# The effective hole mass of crystals that contain zirconium and the search for a match

Among 10 crystals that contain zirconium, we seek one whose effective hole mass is 0.490 mₑ, within 0.050 mₑ. Calculations with SCAN in VASP check the candidates one at a time.

Past calculations have worked out the band gap for each of these crystals. The table below collects them.

| candidate | structure | band gap (eV) |
|---|---|---|
| Sr2ZrSnO6 | Fm-3m | 4.95 |
| ZrPtGe | half-Heusler | 1.51 |
| ZrGeSn2Se4S4 | C2 | 1.68 |
| KScZr2O6 | Amm2 | 3.91 |
| ZrHfNi2Sn2 | R3m | 0.51 |
| ZrGe2SnO8 | Cmmm | 2.40 |
| Zr4NiPt3Ge4 | R3m | 1.08 |
| ZrSiO4 | Pmn2_1 | 3.07 |
| BaZrAl2O6 | R32 | 3.52 |
| ZrO2 | Pbcn | 4.86 |

The choice follows a trend seen in earlier results for crystals that contain zirconium. In these crystals, the effective hole mass mostly rises with the band gap. A larger band gap usually means a larger effective hole mass.

1. KScZr2O6 comes first. It gives 1.800 mₑ.
2. The result is above the target. We turn to a crystal with a smaller band gap: ZrHfNi2Sn2, at 0.51 eV. Its result is 0.524 mₑ.

That is close enough to 0.490 mₑ. The search among the crystals ends here.